Sought: the strain along [0001] under uniaxial stress at which the volume per atom of AlFeBi2O6 (R3) reaches 12.58 Å³, within 0.02 Å³. This is answered by calculations with PBE in VASP. Calculations are possible at 0, +1, +2 and +3 % and at no other setting.

At 0 %, the first result is 12.27 Å³.

So far the result is too low. It is known that stretching a crystal usually gives it more volume. The next setting was therefore +1 %, which gave 12.37 Å³.

A straight line through the two latest results meets the target at about +3.1 %. The setting +3 % is taken as nearest and gives 12.57 Å³.

The target of 12.58 Å³ is met within the tolerance. The search is complete after three runs.

The runs are collected in the following table, in the order in which they were carried out.

```json
[
  {"strain (%)": 0, "volume per atom (Å³)": 12.27},
  {"strain (%)": 1, "volume per atom (Å³)": 12.37},
  {"strain (%)": 3, "volume per atom (Å³)": 12.57}
]
```